For SiC (wurtzite), the pressure that gives a density of 3.22 g/cm³ within 0.01 g/cm³ is determined with PBE, using VASP 6.6.1. No settings other than 0, 2, 4 and 6 GPa can be used for runs.

A value of 3.17 g/cm³ results from the initial run at 0 GPa. Because pressure raises the density, and the value so far is too low, the search was moved to 4 GPa. A value of 3.23 g/cm³ was found. With this, 3.22 g/cm³ is reached within the tolerance, and no further setting is tried.